At which share of S replaced by Se does the Poisson's ratio of Li2S (antifluorite) reach 0.1918, within 0.0005? PBEsol calculations in VASP 6.6.1 are used to find out. Only 0, 25, 50, 75 and 100 % can be used as settings for the runs.

The first run, at 100 %, gives 0.1969. Too high a value from the first run, made at the outermost setting, leaves one side to search. Running 75 % next yields 0.1935.

The last step did not go far enough. Continuing in the same direction to 50 % yields 0.1920. This meets the target within the tolerance, which ends the search.

The runs, in the order in which they were made:

| share replaced (%) | Poisson's ratio |
|---|---|
| 100 | 0.1969 |
| 75 | 0.1935 |
| 50 | 0.1920 |